The question addressed here is the pressure needed for the lattice parameter c of HfSnO4 (R-3m) to reach 18.032 Å within 0.010 Å. It is answered by PBEsol calculations run in Quantum ESPRESSO. Calculations are available only at 0, 2.5, 5 and 7.5 GPa.

The first run, at 0 GPa, gives 18.123 Å. So far the value is too high. It is known that pressure usually shortens the lattice parameters. The next run accordingly used 5 GPa and obtained 17.960 Å.

A linear estimate from the last two runs places the target near 2.8 GPa. The closest setting that can be used is 2.5 GPa, and it yields 18.038 Å. With this result inside the tolerance, the search is complete.